## Search over pressure for a target density of Na2Li2TeSe3 (P3m1)

At which pressure does the density of Na2Li2TeSe3 (P3m1) reach 3.596 g/cm³, within 0.010 g/cm³? PBE calculations in VASP answer this. The answer is limited to the computed settings, which are 0, 0.5, 1 and 1.5 GPa.

At 0.5 GPa, the starting point, the result is 3.675 g/cm³. The value so far is too high. Since pressure raises the density, the next run uses 0 GPa, which gives 3.603 g/cm³. With this run the target of 3.596 g/cm³ is reached within the tolerance, after two runs in all.